Searching crystals that contain aluminium for a target Young's modulus

The search covers 11 crystals that contain aluminium. The goal is a Young's modulus of 96.7 GPa within 6.0 GPa, calculated for each candidate in turn with PET-OMat-S+D3(BJ) in UPET 0.3.1.

We start from known values. The next table gives the formation energy of each candidate from earlier work.

\begin{tabular}{lr}
\hline
candidate & formation energy (eV/atom) \\
\hline
AlInSbP (Cm) & -0.176 \\
Sc5AlGaN7 (Cm) & -1.702 \\
Al3Ga5Sb6As2 (Pm) & -0.117 \\
AlGa3In2N6 (P31m) & -0.549 \\
AlGa4In2N7 (Imm2) & -0.544 \\
Al7Sb3As4 (R3m) & -0.223 \\
Al4GaSb4As (Cm) & -0.121 \\
Al2InAsP2 (Imm2) & -0.404 \\
Al5AsP4 (Imm2) & -0.542 \\
Al3In3As5P (P3m1) & -0.272 \\
AlGa2In2P5 (R3m) & -0.321 \\
\hline
\end{tabular}

Past results for crystals that contain aluminium guide the search. In these crystals a higher formation energy mostly means a lower Young's modulus.

You start with Al4GaSb4As, which gives 78.0 GPa. Too low, so you choose Al7Sb3As4, whose formation energy is lower at -0.223 eV/atom. The calculation gives 83.8 GPa. A linear estimate from the last two results points to a formation energy near -0.450 eV/atom. The closest remaining candidate is Al2InAsP2 (-0.404 eV/atom), which yields 97.9 GPa. That matches the target of 96.7 GPa, and the search ends after three runs.